### Target maximum zone-centre phonon frequency without LO shift among crystals of space group R3 that contain sulfur

The 11 crystals of space group R3 that contain sulfur are searched for a maximum zone-centre phonon frequency without LO shift of 292.4 cm⁻¹, within 20.0 cm⁻¹, by calculating one candidate at a time with SevenNet-0 in SevenNet 0.13.0.

The table lists the volume per atom of each candidate, as obtained in earlier calculations.

| candidate | volume per atom (Å³) |
|---|---|
| Li2TaNbS6 | 19.983 |
| Na2TaNbS6 | 22.578 |
| MgZn5S6 | 20.727 |
| AlGa2InS6 | 19.386 |
| ScAlGaInS6 | 20.018 |
| ScGa2InS6 | 20.344 |
| Sc2GaInS6 | 21.043 |
| NaH6SO6F | 8.388 |
| Ni3SO6 | 9.292 |
| AlGaIn2S6 | 20.391 |
| GaIn2BiS6 | 22.948 |

Among crystals of space group R3 that contain sulfur, those with a larger volume per atom have mostly had a lower maximum zone-centre phonon frequency without LO shift in earlier results, and the choice of candidates follows this.

1. First candidate: ScGa2InS6, giving 318.5 cm⁻¹.
2. Since the value is too high, the search moves to a larger volume per atom: AlGaIn2S6 (20.391 Å³), giving 334.2 cm⁻¹.
3. The result for AlGaIn2S6 goes the wrong way, showing that volume per atom is not all that counts. The search continues. Since the value is too high, the search moves to a larger volume per atom: Sc2GaInS6 (21.043 Å³), giving 317.6 cm⁻¹.
4. To bring the value down, Na2TaNbS6 with a larger volume per atom (22.578 Å³) is calculated next: 459.2 cm⁻¹.
5. The result for Na2TaNbS6 moved away from the target, against the rule of thumb, so volume per atom is not all that counts. The search goes on. To bring the value down, GaIn2BiS6 with a larger volume per atom (22.948 Å³) is calculated next: 294.3 cm⁻¹.

With the result inside the tolerance of the target, this crystal is the one sought. The search took five runs.